At which share of Ba replaced by Sr does the formation energy of Ba6GaBiO2 (P4/mmm) come to -1.3799 eV/atom, to within 0.0010 eV/atom? Calculations with SevenNet-l3i5 in SevenNet are used to answer this. Calculations are available only at the following settings: 0, 16.7, 50, 83.3 and 100 %.

A first calculation at 83.3 % returns -1.4187 eV/atom.
The result lies below the target. To establish the direction of the trend, a second run is performed at 50 %, with the result -1.3891 eV/atom.
Since the value approached the target without reaching it, the next setting, 16.7 %, lies further in the same direction. The result is -1.3820 eV/atom.
From the last two runs, a linear estimate puts the target at about 7 %. Of the settings available, 0 % lies closest, and there the result is -1.3792 eV/atom.
This is close enough to the target of -1.3799 eV/atom to satisfy the tolerance. The search therefore ends, having required four runs.